**Matching a prescribed ionisation energy within a set of films that contain zinc**

We seek, among 16 films that contain zinc, a crystal whose ionisation energy equals 6.2 eV to within 0.1 eV. Each candidate is computed in turn with PBEsol in VASP. From earlier calculations, the band gap of every candidate is already known and is given in the following table.

| candidate | crystal structure | film | band gap (eV) |
|---|---|---|---|
| Zn2SeS(10-10) | P6_3mc | 13.4 Å | 1.53 |
| Mg3Zn2O5(110) | I4/mmm | 8.5 Å | 1.80 |
| Zn5Cd3Sn2O10(11-20) | – | 8 Å, Sn at the surface | 1.36 |
| Zn3Cd2S5(11-20) | R3m | 7.8 Å | 2.19 |
| Mg4ZnO5(110) | C2/m | 11.3 Å | 1.84 |
| Zn3Hg2SeS4(11-20) | – | 8 Å, Se at the surface | 1.48 |
| ZnCdTe2(11-20) | P3m1 | 6.6 Å | 1.92 |
| Zn2Cd2S3O(11-20) | – | 8 Å, O at the surface | 1.78 |
| ZnSb(010) | Pbca | 3.8 Å | 0.91 |
| La2Zn2SbPO2(100) | – | 8 Å, P at the surface | 0.60 |
| Zn2TeS(11-20) | R3m | 6.1 Å | 1.72 |
| Mg2Zn2SeS3(11-20) | P3m1 | 5.9 Å | 2.71 |
| MgZnO2(010) | C2/m | 7.5 Å | 0.83 |
| Mg5ZnO6(100) | C2/m | 19.0 Å | 3.15 |
| Zn5TeSeS3(100) | Imm2 | 3.9 Å | 1.78 |
| LiZnPS4(100) | I-4 | 8.6 Å | 2.64 |

The choice of candidates relies on a trend from earlier results for films that contain zinc: a larger band gap mostly goes with a higher ionisation energy.

1. We begin with ZnCdTe2(11-20), obtaining 5.5 eV.
2. Since the value is too low, LiZnPS4(100) is tried next, having a larger band gap of 2.64 eV. It yields 6.2 eV.

This crystal is the one sought, and the search ends after two runs.